Matching a required surface energy within a set of films with (11-20) faces

Out of 14 films with (11-20) faces, the search looks for one with a surface energy of 2.7 J/m² ± 0.1 J/m². Each candidate is calculated in turn with PBEsol in VASP 6.6.1.

The mean nearest-neighbour distance of each candidate is known from earlier calculations and is listed below.

| candidate | crystal structure | film | mean nearest-neighbour distance (Å) |
|---|---|---|---|
| MgSnCS(11-20) | R3m | 3.8 Å | 2.134 |
| In2SbP(11-20) | R3m | 8.7 Å | 2.605 |
| Fe2Ni2AsP(11-20) | R-3m | 3.7 Å | 2.213 |
| NbB2(11-20) | P6/mmm | 10.8 Å | 1.980 |
| HfTaSi2(11-20) | R-3m | 7.3 Å | 2.522 |
| Al2GaN3(11-20) | P-3m1 | 5.8 Å | 1.917 |
| Ti2CN(11-20) | R-3m | 4.5 Å | 2.069 |
| AgBiPI(11-20) | R3m | 4.1 Å | 2.552 |
| YScAlN3(11-20) | P3m1 | 9.5 Å | 2.045 |
| HfMoN2(11-20) | P-6m2 | 3.6 Å | 2.031 |
| AlAuTe2(11-20) | R3m | 6.7 Å | 2.607 |
| GeS(11-20) | R3m | 11.3 Å | 2.435 |
| YInTeSe(11-20) | R3m | 8.4 Å | 2.862 |
| NiRuSi4(11-20) | R-3m | 3.9 Å | 2.325 |

Among films with (11-20) faces, a larger mean nearest-neighbour distance has mostly gone with a lower surface energy in earlier results, and the search uses this as a guide.

The search starts with NiRuSi4(11-20), which gives 1.5 J/m². This result is too low. A crystal with a smaller mean nearest-neighbour distance is therefore next. This is HfMoN2(11-20), with a mean nearest-neighbour distance of 2.031 Å. It gives 1.6 J/m². Since the result is below target, Al2GaN3(11-20) is chosen for its smaller mean nearest-neighbour distance of 1.917 Å. It gives 2.7 J/m². The result is close enough to 2.7 J/m², so this is the crystal that was looked for. The search took three runs.